Locating a prescribed mean nearest-neighbour distance among crystals of space group Pmmm

Target: a mean nearest-neighbour distance of 2.038 Å within 0.040 Å. Candidates: 9 crystals of space group Pmmm. Calculations: MACE-MPA-0, MACE 0.3.16, one at a time. Already available for all candidates is the mean atomic mass:

```
candidate   mean atomic mass (u)
ScNbGa2                       69
BaSrTiNbO6                    46
ScTaGa2                       91
VMoB4                         32
Mn6CuPt5                     114
MgSnS2                        52
SnPb2Se3                     128
ScVGa2                        59
Ge3SnTe4                     106
```

In earlier results for crystals of space group Pmmm, the mean nearest-neighbour distance is mostly larger where the mean atomic mass is higher. This is used to select among the candidates.

First candidate: Ge3SnTe4, with a mean nearest-neighbour distance of 3.021 Å. Since the last result is too high, the next candidate has a lower mean atomic mass: VMoB4, at 32 u, giving 1.931 Å. The last two results, joined by a straight line, place the target near a mean atomic mass of 39 u. BaSrTiNbO6, with 46 u, comes nearest and gives 2.187 Å. The search stops here with no crystal found for the target of 2.038 Å. By the rule of the search and the results so far, the mean atomic mass must lie between 32 u and 46 u, but every untried candidate lies outside this range. The closest result was that of VMoB4, 1.931 Å. Total: three runs.